### Finding the pressure that gave InSe (R3m) a set volume per atom

Task: find the pressure at which the volume per atom of InSe (R3m) reached 27.23 Å³, within 0.20 Å³. Calculations were run with PBEsol+D3 in GPAW. Only the settings 0, 1.5, 3 and 4.5 GPa were available for runs.

The series began at 1.5 GPa, with a result of 26.67 Å³. Result too low. Because pressure lowers the volume per atom, the search moved to 0 GPa, which returned 27.77 Å³. No setting met the target of 27.23 Å³. The neighbouring settings 0 GPa and 1.5 GPa bracketed it, but neither result was within the tolerance. The closest was 0 GPa, with 27.77 Å³. A straight line between the two results reached the target at about 0.7 GPa.